The aim is to find the biaxial strain in the (0001) plane at which the strain normal to the plane of Li2TaNbS6 (R3) reaches −1.366 %, to within 0.100 %. This is answered with PBE calculations in the unnamed code. Only the settings -2, -1, +1 and +2 % are available for these runs.

Run one is made at −1 % and gives 0.727 %.

It is known that a crystal that is stretched in a plane usually gets thinner across it. With the present value too high, the search therefore moves to +2 %, which returns −1.362 %.

This is within tolerance of the target, so the search ends here.